### Locating the biaxial strain in the (100) plane that yields a desired volume per atom for Bi3SbTe5Se (Cm)

We determine the biaxial strain in the (100) plane at which Bi3SbTe5Se (Cm) attains a volume per atom of 34.0 Å³ to within 0.1 Å³, using PBE+D3 in CP2K 2026.2. The accessible settings are restricted to -1, 0, +1 and +2 %.

We start at +1 % and obtain 33.8 Å³.

+2 % is chosen next because the value is too low and stretching a crystal usually gives it more volume. This run gives 34.0 Å³. This value falls inside the tolerance, which concludes the search.